Calculations with WC, run in Elk, can tell us at which strain along [0001] under uniaxial stress the band gap of InP (wurtzite) comes to 0.552 eV, within a tolerance of 0.010 eV. These calculations start from structures that had already been relaxed, using r2SCAN rather than the method applied here. It helps to keep in mind that the calculations cover just -1, 0, +1 and +2 %, and nothing beyond these settings.

At +2 %, the starting point, the result is 0.360 eV. The first run already used a setting at one end of the available range, and its result came out too low. That leaves only settings on one side to try, so the next run uses 0 %. It gives 0.509 eV. The last two points, joined by a straight line, suggest about −0.6 %. So the next run is at −1 %, the nearest setting, with a result of 0.576 eV. Here the search comes up empty. The results for −1 % and 0 % lie on either side of 0.552 eV, and there is no setting between them to try. Neither is within the tolerance, though −1 % is the closer one, with 0.576 eV. Joining the two results with a straight line gives an estimate of about −0.6 %.